Using optB88-vdW in CP2K, we search for the biaxial strain in the (001) plane at which the band gap of CaC2 (I4/mmm) equals 1.638 eV within 0.020 eV. Keep in mind that runs exist for 0, +1.5, +3 and +4.5 % only.

Starting at 0 %, we obtain 1.495 eV. Our first run sat at the end of the range of settings, and its value came out too low. Only settings on one side remain, so we try +3 % next, which gives 1.763 eV.

A straight line through the last two runs reaches the target at about +1.6 %. The nearest available setting is +1.5 %, which gives 1.634 eV. This lies within the tolerance of the target, so no further runs are needed.